Finding the pressure that sets the lattice parameter a of FeCoAgPb (F-43m)

We seek the pressure that brings the lattice parameter a of FeCoAgPb (F-43m) to 6.44 Å. The tolerance is 0.01 Å. Calculations use EAM in LAMMPS. Calculations are available only at 0, 3, 6 and 12 GPa.

A first run at 0 GPa yields 6.49 Å. The current result is too high. It is known that pressure usually shortens the lattice parameters. The search therefore moves to 3 GPa, which gives 6.44 Å. This is within the tolerance of the target, so the search stops.